The question is which of 10 crystals that contain calcium has a maximum zone-centre phonon frequency without LO shift of 412.12 cm⁻¹, within 10.00 cm⁻¹. I calculated candidates one at a time using PBEsol in GPAW. From earlier calculations I have the volume per atom for every candidate:

```
candidate           volume per atom (Å³)
CaBr2 (Pnnm)                      31.975
Ca2TaBiO6 (Fm-3m)                 15.016
CaBe2Sb2 (P-3m1)                  21.533
CaMgTe2 (P3m1)                    38.046
CaAl2 (I4/mmm)                    21.653
CaLiAs (P-6m2)                    21.131
CaInAs (P6_3/mmc)                 24.571
CaHgF4 (Cmmm)                     16.276
CaBi3 (Cu3Au type)                29.722
Ca2PCl (R-3m)                     24.640
```

For crystals that contain calcium, earlier results point to a pattern: a larger volume per atom usually comes with a lower maximum zone-centre phonon frequency without LO shift. That is what I went by here.

For CaLiAs, the first one I calculated, the maximum zone-centre phonon frequency without LO shift is 456.43 cm⁻¹.

Since the result is above the target, I picked CaAl2, with a larger volume per atom of 21.653 Å³. Its result is 266.73 cm⁻¹.

Too low. I moved to CaBe2Sb2, whose volume per atom is smaller at 21.533 Å³, and got 415.69 cm⁻¹.

This crystal fits the target within the tolerance, and I stopped the search after three runs.